The aim here is to find the number of layers at which MoS2 (R3m) attains a minimum direct gap of 1.54 eV, to within 0.01 eV. The answer comes from calculations with PBE, run in FLEUR. Before these calculations, the structures were relaxed with a different method, PBE+D3(BJ). Within this study, a crystal can be computed at 1, 2, 3 and 4 layers only.

At 2 layers, the starting point, the calculation returns 1.70 eV.

The value exceeds the target. Since one point alone gives no direction, a further run follows at 1 layer, yielding 1.78 eV.

The step took the value further from the target, so 3 layers, on the opposite side, is tried next. It returns 1.62 eV.

The change was in the right sense but too small, and the search proceeds further, to 4 layers, where the result is 1.54 eV.

That is close enough to the target of 1.54 eV, so the search stops after four runs.